**Finding the pressure at which K4NaCl5 (I4/m) reaches a target refractive index**

The aim is to find the pressure at which the refractive index of K4NaCl5 (I4/m) equals 1.58 to within 0.01. I use PBE calculations carried out with Quantum ESPRESSO 7.5. Only the settings 0, 2, 4 and 8 GPa could be computed, so the answer has to be chosen from among them.

I start at 8 GPa and obtain 1.61.

My first result, obtained at one limit of the settings, exceeded the target. With only one direction left to explore, I ran 4 GPa next and obtained 1.58. This matches the target of 1.58 within the tolerance, so I stopped the search after two runs.